Which of 9 crystals that contain chlorine has a shear modulus of 8.1 GPa, within 0.6 GPa? To answer this, the shear modulus is calculated for one candidate at a time with LDA in SIESTA 5.4.2.

Values of the volume per atom for all candidates, obtained in earlier calculations, are collected in the table below.

```
candidate          volume per atom (Å³)
WPCl (P-6m2)                       16.4
MgCl2 (Pnnm)                       20.5
MgCl2 (CdI2 type)                  21.0
NaLiCl2 (P4/mmm)                   18.4
K2InAgCl6 (Fm-3m)                  25.7
LiCl (rock salt)                   15.4
BaBiClO2 (Cmcm)                    20.8
Hf2BrN2Cl (R3m)                    16.7
PbBiClO2 (Cmcm)                    18.8
```

For crystals that contain chlorine, previous results indicate that the volume per atom and the shear modulus tend to move in opposite directions, a larger volume per atom mostly accompanying a lower shear modulus. The next candidate is chosen with this in mind.

The search starts with PbBiClO2, which gives 24.8 GPa. Since the result exceeds the target, K2InAgCl6 is chosen next for its larger volume per atom of 25.7 Å³. Its value is 7.9 GPa. With 7.9 GPa, K2InAgCl6 meets the target of 8.1 GPa, after two runs.